We determine the strain along [010] under uniaxial stress at which the volume per atom of HfTiMo2 (P2/m) reaches 16.52 Å³ within 0.01 Å³, using PBEsol calculations in GPAW. Calculations are available only at the following settings: -1.6, -0.8, 0, +0.8 and +1.6 %.

The search starts at +1.6 %, giving 16.64 Å³. The current value is too high. Since stretching a crystal usually gives it more volume, the next run uses 0 % and gives 16.58 Å³. Taking the last two results as linear gives about -1.60 % for the target. The nearest available setting is -1.6 %, with 16.52 Å³. This agrees with the target within the tolerance. The search ends after three runs.